**Adjustment of pressure to reach a specified lattice parameter c for B2PN (P-3m1)**

This search addresses the pressure at which B2PN (P-3m1) attains a lattice parameter c of 13.99 Å (tolerance 0.03 Å), using the unnamed code at the r2SCAN+rVV10 level. Calculations were restricted to 0, 1, 2 and 3 GPa.

The search is started at 1 GPa, where 14.20 Å is obtained. The current value was too high. Given that pressure usually shortens the lattice parameters, a run at 2 GPa was carried out, and 13.99 Å was found. With this value, the target of 13.99 Å is reached within the tolerance after two runs, and the search was stopped.